Finding the strain along [001] under uniaxial stress that gives GaIn4P5 (Imm2) the wanted mean nearest-neighbour distance

Question: at which strain along [001] under uniaxial stress does GaIn4P5 (Imm2) reach a mean nearest-neighbour distance of 2.5122 Å, to within 0.0006 Å? The answer comes from PBE calculations run in CP2K. The available runs cover -1.5, 0, +1.5 and +3 %, and nothing in between or beyond.

The search begins at 0 %, with a result of 2.5081 Å. So far the result is too low. We know that stretching a crystal usually moves its atoms apart, so the search moves to +1.5 %. That run gives 2.5121 Å. That counts as a match for the target, and the search ends here after two runs.